At which biaxial strain in the (001) plane does Li2S (antifluorite) attain a strain normal to the plane of -0.98 %, within 0.10 %? MS2 calculations in GPAW 26.7.0 address this. We considered exclusively the values -2, -1, +1 and +2 %.

Starting from -2 %, the result is 1.05 %.
Because a crystal that is stretched in a plane usually gets thinner across it, a result that is too high points to -1 % as the next setting. This run gives 0.52 %.
Following a straight line through the latest pair of runs points to roughly +1.8 %. The calculation at +2 % returns -0.98 %.
Since this matches the target of -0.98 % within the tolerance, no further runs are needed.